Finding the strain along [100] under uniaxial stress that gives ZrTa3C4 (C2/m) the wanted transverse strain

We want to find the strain along [100] under uniaxial stress at which ZrTa3C4 (C2/m) has a transverse strain of -0.41 %, within 0.04 %. The runs are done with PBEsol in VASP 6.6.1. Keep in mind that calculations are available only at -1.6, -0.8, +0.8 and +1.6 %, so the answer has to be one of these settings.

A first run at -1.6 % gives 0.43 %. So far the result is too high. Recall that a crystal that is stretched in one direction usually shrinks across it. Following that, we try -0.8 % next and obtain 0.21 %.

A linear estimate from the last two points puts the target near +1.45 %. We take the closest setting, +1.6 %, and obtain -0.41 %. This is within the tolerance, so the search stops here.

The following table gathers every run from the steps above, in the order they were made.

| strain (%) | transverse strain (%) |
|---|---|
| -1.6 | 0.43 |
| -0.8 | 0.21 |
| 1.6 | -0.41 |